We want to know at which biaxial strain in the (0001) plane the mean nearest-neighbour distance of Mo2Se3S (P3m1) reaches 2.4770 Å, within 0.0010 Å. We answer this with r2SCAN+D3(BJ) calculations in GPAW 26.7.0. Runs are available at -1, 0, +1 and +2 % and at no other settings.

Starting at 0 %, we get a result of 2.4848 Å.

The value obtained so far is too high. Since stretching a crystal usually moves its atoms apart, the next run uses -1 %, which gives 2.4775 Å.

The result is close enough to the target of 2.4770 Å, and no further runs are needed.